**Search for the biaxial strain in the (0001) plane that gives MoS2 (P6_3/mmc) the wanted band gap**

Calculations with GLLB-SC (GPAW) were used to establish which biaxial strain in the (0001) plane brings the band gap of MoS2 (P6_3/mmc) to 1.251 eV, with a tolerance of 0.010 eV. All crystal structures were relaxed beforehand with PBE+D3(BJ). At -1, 0, +1 and +2 %, and at no other setting, runs could be performed.

At 0 %, the initial value is 1.223 eV.

Because the value is too low and one point alone gives no direction, the next run is placed at -1 %. It yields 1.255 eV.

The result meets the target of 1.251 eV within the tolerance, which ends the search.

Exactly 1.251 eV would correspond to about -0.87 %, as interpolation between the runs shows.